Using PBE in FLEUR, we calculate the band gap of 12 crystals of space group I-42m one at a time until one comes to 1.682 eV, within 0.100 eV. We took the crystal structures as relaxed beforehand with PBEsol. For every candidate we already know the mean atomic mass, given in the following table.

| candidate | mean atomic mass (u) |
|---|---|
| ScZn2CuS4 | 46 |
| BeHg3O4 | 84 |
| Zn2Al2Pd5Pt7 | 130 |
| ZnTl2GeSe4 | 108 |
| Mg2Sc2GaInC4 | 37 |
| LuYAl2O6 | 41 |
| ScAl2BiO6 | 40 |
| In4SbAsP2 | 90 |
| CaTi2PbO6 | 44 |
| Zn3BeO4 | 34 |
| In4SbP3 | 84 |
| NaLaPb2O6 | 67 |

For crystals of space group I-42m, earlier results suggest that the band gap is mostly smaller where the mean atomic mass is higher. We let this guide the search. Starting with CaTi2PbO6, we get 1.881 eV. That is too high, so next comes a crystal with a higher mean atomic mass: NaLaPb2O6, whose mean atomic mass is 67 u. It gives 0.183 eV. Going by a linear estimate through the last two results, the target lies at a mean atomic mass near 47 u. Among the remaining crystals, ScZn2CuS4 is closest with 46 u, and it gives 1.612 eV. The value agrees with the target within the tolerance, and the search is complete after three runs.